Picking one of the crystals of space group Pmm2 to match a formation energy

Target: formation energy equal to -1.59 eV/atom within 0.08 eV/atom, among 11 crystals of space group Pmm2. Method LDA, code SIESTA, one candidate per run.

For reference, here is the mean nearest-neighbour distance of every candidate, taken from earlier calculations:

```
candidate    mean nearest-neighbour distance (Å)
TaNb3Sb2As2                                 2.66
Zr2TiWSi4                                   2.57
TaPb2BiO6                                   2.08
Co5Re3                                      2.47
HfTiCuP3                                    2.49
MgPbI2O2                                    2.41
YScAlInN4                                   2.19
HfTiCuBi3                                   2.87
Ca2In2O5                                    2.07
HfTiCuAs3                                   2.60
HfTiCuSb3                                   2.79
```

For crystals of space group Pmm2, previous results show a trend: larger mean nearest-neighbour distance, mostly higher formation energy. The choice of candidates follows it.

1. First candidate: HfTiCuP3, with a formation energy of -0.81 eV/atom.
2. Too high. Moving to a smaller mean nearest-neighbour distance, I ran YScAlInN4 (mean nearest-neighbour distance 2.19 Å) and got -1.53 eV/atom.

That is close enough to -1.59 eV/atom to be within the tolerance, so this crystal is the one sought.